The goal is a crystal with a mean nearest-neighbour distance of 3.11 Å, within 0.06 Å, from a pool of 8 crystals of space group Pnma that contain chlorine. Calculations with PBE, run in VASP, check the candidates one by one.

For each candidate, the table below gives its mean atomic mass, which is known beforehand.

```
candidate  mean atomic mass (u)
Cs3ClO                    90.04
HgSbS2Cl                  84.38
CdSbS2Cl                  66.75
LaTeCl                   100.65
CsPbCl3                   89.29
KClO4                     23.09
BaCl2                     69.41
Li2HClO                   13.27
```

Within crystals of space group Pnma that contain chlorine, earlier results link a higher mean atomic mass to a larger mean nearest-neighbour distance in most cases. That link steers the choice.

We begin with KClO4. Its mean nearest-neighbour distance comes out as 1.71 Å. The result lies below the target. We move to a crystal with a higher mean atomic mass, LaTeCl (100.65 u), and get 3.12 Å. The value lies within the tolerance, which makes this crystal the answer to the search.